Which biaxial strain in the (0001) plane gives Ag3SbS3 (R3c) a minimum direct gap of 0.94 eV, within 0.01 eV? Each run is a PBEsol calculation in GPAW. Runs are limited to -2.4, -1.6, -0.8 and 0 %.

Run 1 at -2.4 % yields 0.78 eV.

The first run used a setting at one end of the available range, and its value came out too low. Only settings on one side remain, so the next run uses -1.6 %. It gives 0.83 eV.

Drawing a straight line through the last two results gives about +0.16 %. 0 % is the nearest setting and yields 0.94 eV.

This is within the tolerance, so the search ends.